Tuning the lattice parameter a of AgCl (rock salt) through the share of Cl replaced by Br

We searched for the share of Cl replaced by Br that gave AgCl (rock salt) a lattice parameter a of 5.8573 Å, within 0.0100 Å. The calculations used GFN1-xTB in tblite. The available settings were 0, 25, 50, 75 and 100 %. No others could be used.

We started at 50 %. The result was 5.7302 Å. This was too low. With one run only, the direction was unknown. A run at 100 % gave 5.8584 Å. The result was close enough to the target of 5.8573 Å. The search ended after two runs. By interpolation, exactly 5.8573 Å corresponded to about 99.6 %.